### Search for a prescribed formation energy among crystals that contain phosphorus

Using the unnamed code with PBE, we screen 14 crystals that contain phosphorus one by one for a formation energy of 0.26 eV/atom within 0.03 eV/atom.

Already known for all candidates is the mean atomic mass, shown below.

| candidate | structure | mean atomic mass (u) |
|---|---|---|
| WBiP | Pmn2_1 | 141.26 |
| CdSnAsP | I2_12_12_1 | 84.25 |
| Ga6Sb3AsP2 | P31m | 76.71 |
| Zn2Ge2AsP3 | C2 | 55.48 |
| Fe3Ni3P4Cl4 | Imm2 | 43.52 |
| MgRuBiP | R3m | 91.33 |
| B6P5N | P31m | 19.48 |
| LaTaP2Cl2 | R-3m | 75.45 |
| AlInSbP | Cm | 73.63 |
| LiZnP | half-Heusler | 34.43 |
| AlGaAsP | I2_12_12_1 | 50.65 |
| RbPH2O4 | Fdd2 | 22.81 |
| In4AsP3 | Amm2 | 78.39 |
| Al2GaIn2P5 | Pm | 50.82 |

Earlier results show that crystals that contain phosphorus with a higher mean atomic mass mostly have a higher formation energy. The selection follows this trend. CdSnAsP is tried first, with a formation energy of −0.13 eV/atom. Too low. A higher mean atomic mass is needed, so MgRuBiP (mean atomic mass 91.33 u) is calculated, giving −0.06 eV/atom. The value is too low. WBiP, with a higher mean atomic mass (141.26 u), gives 0.28 eV/atom. This crystal fulfils the requirement, and the search is complete after three runs.